## Finding the pressure that gives GeO2 (rutile) its wanted change in volume per atom

At which pressure does the change in volume per atom of GeO2 (rutile) reach -2.306 %, within 0.200 %? Calculations with PET-OMat-S in UPET 0.3.1 answer this. Only the settings 2.5, 5, 7.5 and 10 GPa are available for a run, and the search stays within them.

We start at 10 GPa and obtain -4.413 %. The search starts at the end of the available range, but the value there is too low. As a result, every remaining candidate lies on one side, and 7.5 GPa comes next. It yields -3.422 %. Drawing a straight line through the last two results, we expect the target at about 4.7 GPa. The closest setting we can use is 5 GPa, which yields -2.371 %. This meets the target of -2.306 % within the tolerance, after three runs in total.